**Setting the band gap of CuScO2 (P6_3/mmc) by adjusting the biaxial strain in the (0001) plane**

This section determines the biaxial strain in the (0001) plane for which CuScO2 (P6_3/mmc) attains a band gap of 4.24 eV, to within 0.01 eV, using GLLB-SC calculations in GPAW. The crystal structures were not relaxed with the method used for the properties but, in a preceding step, with PBEsol. Runs can be carried out only at -3, -2, -1 and 0 %, so the answer has to be found among these settings.

The initial run is made at -2 % and gives 4.33 eV. The value lies above the target. Since one run alone does not indicate the direction to take, a second calculation is done at -3 %, which gives 4.24 eV. The value now agrees with the target of 4.24 eV within the tolerance, and the search is complete after two runs.